## A screen of crystals that contain molybdenum by formation energy

Here the question is which of 16 crystals that contain molybdenum gives a formation energy of −1.53 eV/atom. A deviation of 0.07 eV/atom is allowed. The formation energy is calculated candidate by candidate, using r2SCAN in VASP 6.6.1.

For each candidate, the mean atomic mass is known in advance. It is shown below.

```
candidate     structure  mean atomic mass (u)
WMoSiC             Pmm2                  80.0
Ba2WMoO6          Fm-3m                  65.0
PtMo3             Pm-3n                 120.7
VMoSi2Ge2          F222                  58.1
Nb2Mo2Si5Ge3       Amm2                  61.3
Ni4WMo3O16           C2                  40.1
Ti4Al3Mo             Cm                  46.0
Zr2Mo2SiC3       P6_3mc                  54.8
NbMo               P2/m                  94.4
HfMoAs2O2          C2/m                  76.0
Ta4WMoC2N4           Cm                  90.3
Zr2TiMoN2          Amm2                  59.0
Zn3MoN4            P2_1                  43.5
NbW2Mo             P4mm                 139.1
NbW4MoSi8Ge4       Amm2                  80.0
CrMoO6           P4/mbm                  30.5
```

For crystals that contain molybdenum, earlier results link two properties. When the mean atomic mass is higher, the formation energy is mostly higher. The search follows this trend.

1. The search begins with Zn3MoN4. The formation energy is −0.24 eV/atom.
2. The value is too high. The next crystal, CrMoO6, has a lower mean atomic mass: 30.5 u. It gives −1.58 eV/atom.

That is close enough to −1.53 eV/atom. So this crystal is the answer. It took two runs.